The aim is to find a crystal among 12 crystals of two elements whose phonon-limited resistivity at 300 K is 9.5 μΩ cm, accurate to 1.0 μΩ cm. Candidates are run one at a time with PBEsol in the unnamed plane-wave code. We already have the Drude plasma energies of all the candidates from earlier work:

```json
[
  {"candidate": "AgAu5", "structure": "R32", "Drude plasma energy (eV)": 8.051},
  {"candidate": "Nb3Pd", "structure": "Cmmm", "Drude plasma energy (eV)": 6.095},
  {"candidate": "IrRu3", "structure": "P-6m2", "Drude plasma energy (eV)": 7.996},
  {"candidate": "SrPt2", "structure": "cubic Laves", "Drude plasma energy (eV)": 4.558},
  {"candidate": "TiMo3", "structure": "Immm", "Drude plasma energy (eV)": 6.423},
  {"candidate": "NbC", "structure": "NiAs type", "Drude plasma energy (eV)": 5.446},
  {"candidate": "AgPt", "structure": "I4_1/amd", "Drude plasma energy (eV)": 4.309},
  {"candidate": "TaMo5", "structure": "P4/mmm", "Drude plasma energy (eV)": 7.488},
  {"candidate": "InAu2", "structure": "I4/mcm", "Drude plasma energy (eV)": 6.606},
  {"candidate": "CaGe2", "structure": "R-3m", "Drude plasma energy (eV)": 2.247},
  {"candidate": "LaSi2", "structure": "I4_1/amd", "Drude plasma energy (eV)": 5.286},
  {"candidate": "AlAu5", "structure": "P-62m", "Drude plasma energy (eV)": 7.440}
]
```

Previous results for crystals of two elements point to a trend: a higher Drude plasma energy mostly comes with a lower phonon-limited resistivity at 300 K. The search follows this trend.

1. Starting with Nb3Pd, the result is 17.9 μΩ cm.
2. Too high, then, so we look for a higher Drude plasma energy and pick AlAu5 (7.440 eV). The result is 9.9 μΩ cm.

That makes this the crystal we were after, and the search is complete.